At which biaxial strain in the (001) plane does the density of BaAg2Se2 (I4/mmm) come to 6.543 g/cm³, within 0.010 g/cm³? We answer this with SevenNet-0 calculations in SevenNet 0.13.0. Runs are available at -2, -1, 0, +1 and +2 % and at no other setting.

At 0 %, the first calculation yields 6.669 g/cm³.

It is known that stretching a crystal usually lowers its density. As the present result is too high, the search continues with +1 % and finds 6.605 g/cm³.

Drawing a straight line through the last two results places the target near +2.0 %. We take +2 %, the nearest setting we can use, and obtain 6.542 g/cm³.

That meets the target of 6.543 g/cm³ within the tolerance, and the search stops after three runs.